At which strain along [010] under uniaxial stress does the band gap of Ba2Bi2O5 (P2_1/c) reach 1.895 eV, within 0.004 eV? Calculations with LDA in SIESTA 5.4.2 answer this. Structure relaxation was done with r2SCAN prior to the calculations listed here. The data set covers -0.75, 0, +0.75 and +1.5 % and no other settings.

The first run, at 0 %, gives 1.864 eV.

Too low. A single run gives no direction, so we try -0.75 %. The result is 1.893 eV.

The result is within the tolerance, so no further run is needed.